**Searching for a wanted change in volume per atom across point defects in crystals that contain sulfur**

Our goal is a crystal with a change in volume per atom of -4.2 %, within 0.2 %, chosen from 11 point defects in crystals that contain sulfur. The calculations use GFN1-xTB in tblite, and we run them for one candidate at a time. The table below lists the distance to the site's neighbours of each candidate, known from earlier calculations.

| candidate | crystal structure | defect | mean distance to neighbours (Å) |
|---|---|---|---|
| ReMo3S8 | Pmm2 | 6.25% Cl | 2.850 |
| WMoSe3S | Cm | P-doped, cell of 24 atoms | 2.462 |
| W3SeS5 | Cm | Nb-doped, cell of 27 atoms | 2.444 |
| WMo3Se4S4 | P3m1 | 6.25% As | 2.573 |
| TiS2 | I4_1/amd | Zr-doped, cell of 24 atoms | 2.480 |
| W4Se7S | P3m1 | As-doped, cell of 36 atoms | 2.531 |
| WSeS | P3m1 | Ta-doped, cell of 36 atoms | 2.443 |
| W2SeS3 | P3m1 | P-doped, cell of 24 atoms | 2.456 |
| WMo3S8 | Cm | 12.5% Cl | 2.804 |
| WS2 | R3m | 25% V | 2.360 |
| WMo3Se5S3 | P3m1 | 6.67% As | 2.574 |

Among point defects in crystals that contain sulfur, a larger distance to the site's neighbours mostly goes together with a larger change in volume per atom, as earlier results show. This gives us a useful hint for choosing the next candidate. The first candidate is WMo3Se5S3 with 6.67% As. Its change in volume per atom comes out as -1.9 %. To bring the value down, a crystal with a smaller distance to the site's neighbours is needed. Ta-doped WSeS, with a distance to the site's neighbours of 2.443 Å, gives -1.1 %. With Ta-doped WSeS, the value went the wrong way, even though the rule of thumb suggested otherwise. This shows that the distance to the site's neighbours alone does not decide the result. The search goes on. To bring the value down, a crystal with a smaller distance to the site's neighbours is needed. WS2 with 25% V, with a distance to the site's neighbours of 2.360 Å, gives -4.3 %. This falls within the tolerance, so the search is complete after three runs, and this crystal is our answer.